The question was at which biaxial strain in the (0001) plane the volume per atom of Mg3Ir (P6_3/mmc) reached 20.11 Å³, within 0.06 Å³. We answered it with PET-OMat-S calculations in UPET. The answer had to come from runs at 0, +1.5, +3 and +4.5 %. Those were the only settings allowed.

The search began at +1.5 %, which gave 19.18 Å³.

So far the result was too low. It is known that stretching a crystal usually gives it more volume. That pointed to +4.5 % as the next setting. The run gave 20.08 Å³. This lay within the tolerance of the target, so we stopped.